Which of 16 crystals of space group Cm that contain oxygen has a band gap of 2.08 eV, within 0.10 eV? The band gap is calculated for one candidate at a time with PBE in SIESTA 5.4.2.

For each candidate, the formation energy is already known from earlier calculations. The values follow.

| candidate | formation energy (eV/atom) |
|---|---|
| HfIn2GeO7 | -2.02 |
| Ga3InO6 | -1.75 |
| ZrWN2O2 | -1.88 |
| Mg3CdO4 | -2.21 |
| HfZn2SnO6 | -2.08 |
| LuY3O6 | -3.67 |
| ZrWAs2O2 | -1.20 |
| HfCdO3 | -2.45 |
| MgZn5Al3GaO12 | -2.09 |
| ScGa3O6 | -2.20 |
| Y3TiO6 | -3.47 |
| Zn5FeO6 | -1.41 |
| CdSnO3 | -1.14 |
| ZrWP2O2 | -1.33 |
| ZnGeO3 | -1.46 |
| ZnCoO2 | -1.05 |

Earlier results on crystals of space group Cm that contain oxygen give a trend. Where the formation energy is higher, the band gap is mostly smaller. The choice of candidate follows it.

The search starts with ZrWAs2O2, whose band gap is 0.00 eV. The result is below the target, so a crystal with a lower formation energy comes next. This is HfCdO3, with -2.45 eV/atom. Its result is 2.07 eV. This is the crystal sought. The search took two runs.